### Finding the biaxial strain in the (0001) plane that gives Rh3Pb2S2 (R-3m) a chosen mean nearest-neighbour distance

Which biaxial strain in the (0001) plane yields a mean nearest-neighbour distance of 2.4583 Å (within 0.0004 Å) for Rh3Pb2S2 (R-3m)? We answer with PBEsol calculations in VASP 6.6.1. Only -1.6, -0.8, 0, +0.8 and +1.6 % are available as settings for the runs.

The search begins at 0 %, which gives 2.4560 Å. The current result is too low. We use the fact that stretching a crystal usually moves its atoms apart and choose +1.6 % as the next setting. This run gives 2.4604 Å.

The last two runs, joined by a straight line, reach the target near +0.84 %. The run at +0.8 %, the nearest setting, returns 2.4582 Å. The result meets the target 2.4583 Å within the tolerance, and we stop here after three runs.